## Search for the biaxial strain in the (001) plane that gives AgAuPt2 (P2/m) a target strain normal to the plane

The question is at which biaxial strain in the (001) plane the strain normal to the plane of AgAuPt2 (P2/m) reaches −1.8 %, within 0.2 %. Calculations with EAM in LAMMPS answer it. Calculations can be performed at -1.5, -0.75, +0.75 and +1.5 % and at no other setting.

The first run is made at −1.5 %. It gives 2.2 %. Status: the value is too high. Known relation: a crystal that is stretched in a plane usually gets thinner across it. Next setting: +0.75 %. Result: −0.9 %. A linear estimate from the last two runs gives about +1.40 %. The closest setting available is +1.5 %. The run there gives −1.8 %. This matches the target of −1.8 % closely enough. The search ends.